At which thickness of a film with (110) faces does the band gap of CdO (zinc blende) reach 0.68 eV, to within 0.02 eV? Calculations with PBEsol in GPAW 26.7.0 are used to find out. The geometries were not relaxed with the method used here but beforehand with PBE. The choice of settings is limited to 5.5, 7.3, 9.1 and 10.9 Å, and no further values can be calculated.

A first calculation at 10.9 Å yields 0.48 eV. With the first run already at an end of the range and its value too low, there was just one direction left to go. Moving that way to 9.1 Å gave 0.56 eV. The last step went the right way but not far enough, so the next run is at 5.5 Å, further on. It gives 0.85 eV. One result at 5.5 Å and another at 9.1 Å lie on either side of the target, so we take 7.3 Å, which lies between them. The result is 0.67 eV. The result falls within the tolerance, so no further runs are needed. In all, four runs were made.